At which pressure does the minimum direct gap of SrZrSnPbO6 (P4/mmm) come to 2.99 eV, within 0.02 eV? I used r2SCAN+rVV10 calculations in VASP to find out. I had relaxed the crystal structures with PBEsol before these calculations. My runs can be set up at 0, 2.5, 5 and 7.5 GPa and nowhere else.

At 5 GPa, the first run gives 3.31 eV. Since the result is too high and one run cannot show the direction, I ran a second calculation at 0 GPa. The result is 3.00 eV. I accepted this value, since it lies within the tolerance, and made no further runs.